# Screening crystals that contain nitrogen for a wanted value of elastic constant C11

I want to find, among 10 crystals that contain nitrogen, one with an elastic constant C11 of 235.33 GPa within 9.00 GPa. Each candidate is calculated separately with PBEsol in the unnamed plane-wave code. I start from the volumes per atom found in earlier calculations, listed here for each candidate.

```
candidate,volume per atom (Å³)
Al2Ga3InN6 (P31m),11.6
Sc3NbN4 (Pm-3m),10.8
Nb2N3 (P-3m1),10.3
Zr3N (R-3c),17.7
HfVN2 (R3m),12.5
SiGe4SnN8 (R3m),10.2
ZrMoN (P3m1),13.8
Ge2SnN4 (R3m),11.1
Nb2MoCN2 (P-6m2),10.6
MgZr2IN3 (P4/mmm),15.2
```

Earlier results for crystals that contain nitrogen show that those with a larger volume per atom mostly have a lower elastic constant C11. I use this to choose the next candidate.

First I calculate Al2Ga3InN6: 328.59 GPa. The value is too high, so the next candidate is ZrMoN, with a larger volume per atom of 13.8 Å³. It yields 415.78 GPa. The result for ZrMoN moved away from the target, against the rule of thumb. So the volume per atom is not all that counts, and I continue the search. To bring the value down I need a larger volume per atom, so I calculate Zr3N (17.7 Å³) and find 231.76 GPa. This crystal meets the requirement, and the search ends.